Task: which of 13 crystals of space group P3m1 that contain phosphorus has a minimum direct gap of 1.04 eV, within 0.08 eV? We calculate the minimum direct gap with rSCAN in GPAW 26.7.0, one candidate at a time. Before these calculations, the structures were relaxed with a different method, PBEsol.

Below is the mean atomic mass of each candidate. These values are already known.

```
candidate	mean atomic mass (u)
GaIn2AsP2	72.7
Al2AsP	40.0
AlBPN	20.7
GaAlP2	39.7
Al3Ga3AsP5	43.3
AlGaInP3	50.7
ScGaP2	44.2
AlGa2AsP2	50.5
Al6AsP5	32.6
AlGa3AsP3	50.5
AlInSbP	73.6
LuZnAgP2	82.0
AlIn3AsP3	67.4
```

We use a trend from earlier results. In crystals of space group P3m1 that contain phosphorus, a higher mean atomic mass usually comes with a smaller minimum direct gap. The search begins with AlInSbP, which gives 0.42 eV. The result is too low, so we go to a lower mean atomic mass. The next candidate is AlGaInP3 (mean atomic mass 50.7 u). We get 1.55 eV. The linear estimate for the mean atomic mass is about 61.0 u. No crystal left matches it exactly. AlIn3AsP3 comes closest with 67.4 u and gives 1.08 eV. So this crystal is the one we wanted. We stop.